The target is a formation energy of -0.34 eV/atom, within 0.07 eV/atom, among 14 crystals of four elements. Each candidate is calculated in turn with PBE, using SIESTA 5.4.2. Earlier calculations give the mean nearest-neighbour distance of each candidate, as listed below.

```json
[
  {"candidate": "CoNiSiGe", "structure": "P4mm", "mean nearest-neighbour distance (Å)": 2.3824},
  {"candidate": "HfMoH2O6", "structure": "R-3", "mean nearest-neighbour distance (Å)": 1.5708},
  {"candidate": "Na2Bi2SO3", "structure": "Imm2", "mean nearest-neighbour distance (Å)": 2.3918},
  {"candidate": "NaLiNbO2", "structure": "Cm", "mean nearest-neighbour distance (Å)": 2.1324},
  {"candidate": "AlGa4Sb3As2", "structure": "R3m", "mean nearest-neighbour distance (Å)": 2.5866},
  {"candidate": "Na3SbSe2S2", "structure": "Fmm2", "mean nearest-neighbour distance (Å)": 2.6412},
  {"candidate": "Cs2Pb2Br3Cl3", "structure": "P-4m2", "mean nearest-neighbour distance (Å)": 3.1547},
  {"candidate": "La2AlAgAu4", "structure": "R-3m", "mean nearest-neighbour distance (Å)": 2.9076},
  {"candidate": "BaSrHf2O6", "structure": "P4/mmm", "mean nearest-neighbour distance (Å)": 2.2514},
  {"candidate": "MgZn3CdO5", "structure": "Cm", "mean nearest-neighbour distance (Å)": 2.0193},
  {"candidate": "Mg8TeSeS6", "structure": "Cm", "mean nearest-neighbour distance (Å)": 2.5109},
  {"candidate": "Al2Ga2SbAs3", "structure": "R3m", "mean nearest-neighbour distance (Å)": 2.5230},
  {"candidate": "TaRuPb2O6", "structure": "P4/mmm", "mean nearest-neighbour distance (Å)": 2.1444},
  {"candidate": "Cd3TeSeS", "structure": "Cm", "mean nearest-neighbour distance (Å)": 2.6197}
]
```

Among crystals of four elements, a larger mean nearest-neighbour distance has mostly gone with a higher formation energy in earlier results, and the search uses this to choose.

1. A first calculation, for MgZn3CdO5, yields -1.63 eV/atom.
2. The value is below the target. A candidate with a larger mean nearest-neighbour distance, AlGa4Sb3As2 at 2.5866 Å, gives -0.22 eV/atom.
3. From a linear estimate the target lies near a mean nearest-neighbour distance of 2.5383 Å. Among the candidates left, Al2Ga2SbAs3 at 2.5230 Å is closest. It returns -0.36 eV/atom.

Here the crystal that was looked for is found, and no further candidates are needed.